The task is to find, among 10 crystals that contain barium, a crystal with a refractive index of 2.172, to within 0.020, calculating one candidate at a time with PBE in the unnamed plane-wave code.

Each candidate's minimum direct gap is already known from earlier calculations, and the table below lists them:

\begin{tabular}{lrr}
\hline
candidate & structure & minimum direct gap (eV) \\
\hline
BaS & rock salt & 2.35 \\
Ba2CaTeO6 & I4/m & 3.10 \\
BaSnP2O8 & C2/m & 3.79 \\
BaTiO3 & R3m & 3.06 \\
BaSrTi2O6 & Fm-3m & 1.81 \\
BaZrAg2Te4 & Cmm2 & 1.54 \\
BaTiO3 & cubic perovskite & 1.90 \\
Ba3Nb2ZnO9 & P-3m1 & 3.11 \\
Ba2YNbO6 & Fm-3m & 3.03 \\
Ba3MgNb2O9 & P-3m1 & 3.02 \\
\hline
\end{tabular}

Among earlier results for crystals that contain barium, those with a larger minimum direct gap mostly have a lower refractive index, so that is what guides the choice here.

We start with Ba3MgNb2O9, and its refractive index comes out as 2.199. We're above the target, so we pick Ba2CaTeO6, whose minimum direct gap of 3.10 eV is larger. That gives 1.992. We're below the target, so we pick Ba2YNbO6, whose minimum direct gap of 3.03 eV is smaller. That gives 2.190. So the search stops here, since this crystal is the one we were after, found after three runs.